**Selecting one of the crystals that contain tin by its formation energy**

The search looks among 11 crystals that contain tin for one with a formation energy of 0.35 eV/atom, to within 0.07 eV/atom. Candidates are calculated one after the other with rev-vdW-DF2 in CP2K 2026.2.

Earlier calculations provide the volume per atom for all candidates, shown in the table.

| candidate | volume per atom (Å³) |
|---|---|
| Zr4Hf3SnS16 (C2/m) | 22.13 |
| Pt2SnS6 (P-3m1) | 19.84 |
| CsSnBr3 (Pnma) | 37.33 |
| ZnSnN2 (P2_1/c) | 14.76 |
| Sn3N4 (I-43d) | 15.43 |
| TiSnTeSe3 (P2_1/m) | 26.36 |
| Si4Ge3Sn2C3 (P3m1) | 17.70 |
| Nb3Sn (Pm-3n) | 18.91 |
| Nb2Sn3S10 (C2/m) | 22.57 |
| ZnSnN2 (Pna2_1) | 14.07 |
| NbSn2Se3S3 (P3m1) | 23.57 |

For crystals that contain tin, earlier results suggest that the formation energy is mostly lower where the volume per atom is larger. The choice of candidates follows this trend. Starting with TiSnTeSe3, the formation energy comes out at -0.61 eV/atom. That is too low, so a crystal with a smaller volume per atom comes next: Si4Ge3Sn2C3, whose volume per atom is 17.70 Å³. It gives 0.36 eV/atom. That matches the target of 0.35 eV/atom, and the search stops with this crystal.